### Ti2Se3S (single layer): search over biaxial strain in its plane for a target mean nearest-neighbour distance

The question was at which biaxial strain in its plane the mean nearest-neighbour distance of Ti2Se3S (single layer) came to 2.502 Å, within 0.001 Å. This was answered by PBE calculations in VASP. Runs were possible only at 0, +1.5, +3 and +4.5 %.

Run 1 was made at +4.5 % and gave 2.530 Å. So far the result was too high. It is known that stretching a crystal usually moves its atoms apart. On that basis +1.5 % was chosen next. It gave 2.512 Å.

The last two results, joined by a straight line, put the target near -0.2 %. The next run was at 0 %, the closest available, and gave 2.502 Å. The search ended here, since the result was inside the tolerance. Total: three runs.